For TaVO5 (P2_1/m), we want the biaxial strain in the (100) plane at which its band gap equals 1.465 eV within 0.020 eV. Runs with PBE in VASP settle this. Calculations were possible only at -2, -1, 0, +1 and +2 %.

At 0 %, the first calculation gives 1.534 eV. That is too high, and one run does not tell us which way to go, so a second run follows at −1 %. It gives 1.619 eV. A straight line through the last two runs reaches the target at about +0.8 %. The nearest available setting is +1 %, which gives 1.453 eV. This run, at +1 %, gives 1.453 eV and meets the target, so we stop after three runs.

To keep track of them, the runs are listed here in the same order in which they were done.

```
strain (%)  band gap (eV)
0                   1.534
−1                  1.619
1                   1.453
```